Runs with r2SCAN in VASP were carried out on InNi2Ag (P-6m2) to find the share of Ag replaced by Cu that gives a lattice parameter a of 5.041 Å, within 0.002 Å. The choice of setting is confined to 0, 33.3, 66.7 and 100 %, as runs cannot be performed anywhere else.

A first run was made at 66.7 %, giving 4.934 Å. As the value is too low and the direction could not yet be judged, a second run was carried out at 33.3 %. A value of 5.040 Å was obtained. This agrees with the target of 5.041 Å within the tolerance. The search is therefore completed, after two runs.